Which of the crystals that contain titanium has the minimum direct gap we want

Here we have 9 crystals that contain titanium, and we want the one whose minimum direct gap is 3.44 eV, within 0.10 eV. We'll compute minimum direct gap candidate by candidate with HSE06 in the unnamed plane-wave code. For each candidate, the mean nearest-neighbour distance is already known from earlier calculations, as shown in the table.

| candidate | mean nearest-neighbour distance (Å) |
|---|---|
| PbTiO3 (P4mm) | 1.9662 |
| ThZrTiO6 (Cm) | 1.9921 |
| BaTiO3 (P4mm) | 2.0685 |
| TiPbS3 (P4mm) | 2.3913 |
| BaTiO3 (cubic perovskite) | 2.1532 |
| TiSiO4 (F-43m) | 1.6460 |
| BaSrTi2O6 (Pmm2) | 2.0451 |
| TiSiC2 (P-4m2) | 1.9379 |
| CaTiO3 (I4/mcm) | 2.0372 |

Earlier results for crystals that contain titanium show that those with a larger mean nearest-neighbour distance mostly have a smaller minimum direct gap. We can use that to guide the choice.

We begin with TiSiO4 and get a minimum direct gap of 6.20 eV. Too high. Next is ThZrTiO6, whose mean nearest-neighbour distance is larger at 1.9921 Å, and it gives 5.12 eV. The value being too high, the search turns to BaTiO3 (cubic perovskite), which has a larger mean nearest-neighbour distance (2.1532 Å). Its calculated value is 3.32 eV. The linear estimate from the last two results says mean nearest-neighbour distance should be about 2.1425 Å. We take BaTiO3 (P4mm), with 2.0685 Å, the closest left, and get 3.88 eV. So here's where we ended up after four runs. Going by the results and the rule we searched with, the crystal we want should have a mean nearest-neighbour distance between 2.0685 Å and 2.1532 Å. None of the candidates we haven't tried falls in that window, though. The closest we got was BaTiO3 (cubic perovskite), at 3.32 eV.